### Finding the biaxial strain in the (001) plane that gives Al2Ni (Immm) a wanted maximum zone-centre phonon frequency without LO shift

For Al2Ni (Immm), we look for the biaxial strain in the (001) plane that brings the maximum zone-centre phonon frequency without LO shift to 433.70 cm⁻¹, within 0.50 cm⁻¹. Each setting is calculated with PBE, using VASP. The available settings are -2.4, -1.6, -0.8 and 0 %. Runs at other values are not possible.

We start at −2.4 % and obtain 429.97 cm⁻¹. First run: extreme setting, value too low. Only the settings on one side remain, so −0.8 % comes next. Result: 438.51 cm⁻¹. From the last two results, a straight line meets the target at roughly −1.70 %. The run at −1.6 %, the closest available, gives 433.82 cm⁻¹. That is close enough to the target 433.70 cm⁻¹, and the search ends after three runs.